Using PET-OMat-S in UPET 0.3.1, we searched for the strain along [001] under uniaxial stress that brings the volume per atom of TiSi (Pnma) to 15.20 Å³, with a tolerance of 0.01 Å³. Our runs are restricted to 0, +1, +2 and +3 %, which means any answer must come from among these points.

We began at 0 % and obtained 14.95 Å³. Since stretching a crystal usually gives it more volume, and the value found so far was too low, the search shifted to +2 %, where the result was 15.12 Å³. Drawing a straight line through the two most recent results puts the target near +2.9 %. We therefore chose +3 %, which is as close as the settings allow, and found 15.20 Å³. This lies within the tolerance, so the search ended here after three runs.